## Biaxial strain in the (11-20) plane required for a given mean nearest-neighbour distance in Ir3Ru4Re (P3m1)

The biaxial strain in the (11-20) plane at which Ir3Ru4Re (P3m1) attains a mean nearest-neighbour distance of 2.649 Å, within 0.003 Å, is sought through calculations with MACE-MPA-0 in MACE 0.3.16. Results are available solely for -3, -2, -1 and 0 %.

Initially, at 0 %, the value is 2.670 Å.

It is known that stretching a crystal usually moves its atoms apart. As the value obtained so far is too high, -1 % is chosen next and yields 2.649 Å.

The result matches the target of 2.649 Å within the tolerance, so the search ends after two runs.